A search by maximum zone-centre phonon frequency without LO shift among crystals that contain palladium

Search among 9 crystals that contain palladium for a maximum zone-centre phonon frequency without LO shift of 212 cm⁻¹, within 7 cm⁻¹. Each maximum zone-centre phonon frequency without LO shift is calculated separately, with PBE in Quantum ESPRESSO. Earlier calculations give the mean nearest-neighbour distance of each candidate:

```json
[
  {"candidate": "Pd2Si (antifluorite)", "mean nearest-neighbour distance (Å)": 2.48},
  {"candidate": "Fe2CoPd (P4/mmm)", "mean nearest-neighbour distance (Å)": 2.52},
  {"candidate": "PdMoGe (P4/nmm)", "mean nearest-neighbour distance (Å)": 2.60},
  {"candidate": "HfPd2 (I4/mmm)", "mean nearest-neighbour distance (Å)": 2.81},
  {"candidate": "FePd (CsCl type)", "mean nearest-neighbour distance (Å)": 2.64},
  {"candidate": "NiPd (CsCl type)", "mean nearest-neighbour distance (Å)": 2.59},
  {"candidate": "Hf2Pd (I4/mmm)", "mean nearest-neighbour distance (Å)": 2.89},
  {"candidate": "LiPd2As (Heusler)", "mean nearest-neighbour distance (Å)": 2.66},
  {"candidate": "Rb2PdC2 (P-3m1)", "mean nearest-neighbour distance (Å)": 2.19}
]
```

The choice rests on earlier results for crystals that contain palladium. In these, the maximum zone-centre phonon frequency without LO shift mostly falls as the mean nearest-neighbour distance rises. First candidate: Pd2Si, giving 310 cm⁻¹. Since the result is too high, the next candidate has a larger mean nearest-neighbour distance. This is NiPd, with 2.59 Å. Its result: 211 cm⁻¹. This is the crystal that was sought.